So for Sr2Hf2SiCl5 (Immm), we're looking for the biaxial strain in the (010) plane where the volume per atom comes out at 24.71 Å³, within 0.03 Å³. The runs are MACE-MPA-0, done in MACE. We can't pick any setting we like. We can run at -0.5, 0, +0.5 and +1 %, and only there.

The first run is at 0 %, and it gives 24.45 Å³. Our value is too low. Because stretching a crystal usually gives it more volume, the next step is +0.5 %. It gives 24.60 Å³. Put a straight line through those two points. The target sits at roughly +0.87 %. We run +1 %, the nearest setting, and get 24.77 Å³. Between +0.5 % and +1 % there is nothing else to try. The target 24.71 Å³ lies between them, yet both results miss the tolerance. We report +1 %, with 24.77 Å³, as the closest. A straight line between the two suggests +0.82 %.

Let's put all the runs in one table, first to last.

| strain (%) | volume per atom (Å³) |
|---|---|
| 0 | 24.45 |
| 0.5 | 24.60 |
| 1 | 24.77 |